**Finding the right share of Zn replaced by Hg for a target mean nearest-neighbour distance of ZnS (zinc blende)**

The question here: at what share of Zn replaced by Hg does the mean nearest-neighbour distance of ZnS (zinc blende) reach 2.5491 Å, within 0.0100 Å? We answer it with PBEsol calculations in GPAW. In this set of calculations, runs are possible at 0, 25, 50, 75 and 100 % and nowhere in between.

The first run, at 50 %, gives 2.3866 Å. This lies below the target. To see which way the value moves, we run at 100 % as well and get 2.5522 Å. That meets the target, so we stop after two runs.